We look for a crystal among 11 crystals that contain oxygen whose effective electron mass is 1.93 mₑ, to within 0.10 mₑ. Each candidate is calculated in turn with LDA, using SIESTA. These calculations start from structures that had previously been relaxed with PBEsol.

For each candidate, the band gap is already known from previous calculations. The values are:

```
candidate      structure  band gap (eV)
ScIn3O6               R3            2.1
Ba2SrCaZr4O12     I4/mmm            3.1
Hf2SiGeO8            I-4            4.4
TiCO4             P6_3mc            3.5
Hf3TiO8            P-43m            3.4
HfGe2SnO8           Cmm2            1.5
AlIn3Cu4O8          P2/m            0.6
Ca2MgSb2H4O10        P-1            2.7
ZrSiO4            I4_1/a            4.1
YTaO4               P2_1            3.0
Li2ScGaO4           C2/m            3.8
```

Since earlier results for crystals that contain oxygen show that a larger band gap mostly goes with a larger effective electron mass, the band gap serves as a guide in this search.

A first calculation, for HfGe2SnO8, yields 0.27 mₑ. That is below the target, so we choose TiCO4, whose band gap of 3.5 eV is larger. It gives 2.68 mₑ. A straight line through the last two results places the target at a band gap of about 2.9 eV. The closest remaining candidate is YTaO4 (3.0 eV), which gives 1.35 mₑ. Following a straight line through the last two results, the target should lie near a band gap of 3.2 eV. The closest remaining candidate, Ba2SrCaZr4O12 at 3.1 eV, gives 0.47 mₑ. For Ba2SrCaZr4O12 the value moved the wrong way, which shows that the band gap is not the only factor. The search continues from here. Since the value is too low, the next candidate is Hf3TiO8, with a larger band gap of 3.4 eV. Its result is 1.98 mₑ. This crystal is the one sought, and the search ends with five runs in total.